Problem: find the biaxial strain in the (11-20) plane at which the mean nearest-neighbour distance of AlN (wurtzite) reaches 1.9004 Å within 0.0020 Å. The mean nearest-neighbour distance is calculated with PBE in VASP. The set of permitted settings is restricted to -4.5, -3, -1.5 and 0 %.

The first run, at -1.5 %, gives 1.8859 Å. The current result is too low, and stretching a crystal usually moves its atoms apart. The search therefore moves to 0 %. Result: 1.9016 Å. With this result the target of 1.9004 Å is reached within the tolerance, and the search stops. Exact 1.9004 Å: about -0.11 %, by interpolation between runs.